# Which shear strain between [010] and [001] gives Ga (Cmce) the wanted Fermi velocity

To find the shear strain between [010] and [001] that gives Ga (Cmce) a Fermi velocity of 8.428 ×10⁵ m/s within 0.020 ×10⁵ m/s, I ran r2SCAN calculations in the unnamed plane-wave code. The setup allows runs at 0, +1.8, +3.6 and +5.4 % and at no other settings.

I started at 0 %, which gives 8.557 ×10⁵ m/s. With the first run at the limit of the range giving a value that was too high, every remaining setting lies on one side of it. Next in line was +3.6 %, which gave 8.463 ×10⁵ m/s. Drawing a straight line through the last two results puts the target near +4.9 %. I ran the nearest setting, +5.4 %, and got 8.386 ×10⁵ m/s. The search ends without a setting inside the tolerance. +3.6 % and +5.4 % are neighbours, and 8.428 ×10⁵ m/s falls between their results, yet both miss it. +3.6 % comes closest with 8.463 ×10⁵ m/s. Interpolating linearly between the two gives about +4.4 % for 8.428 ×10⁵ m/s.

The runs above, in the order they were done:

```json
[
  {"strain (%)": 0, "mean Fermi velocity (×10⁵ m/s)": 8.557},
  {"strain (%)": 3.6, "mean Fermi velocity (×10⁵ m/s)": 8.463},
  {"strain (%)": 5.4, "mean Fermi velocity (×10⁵ m/s)": 8.386}
]
```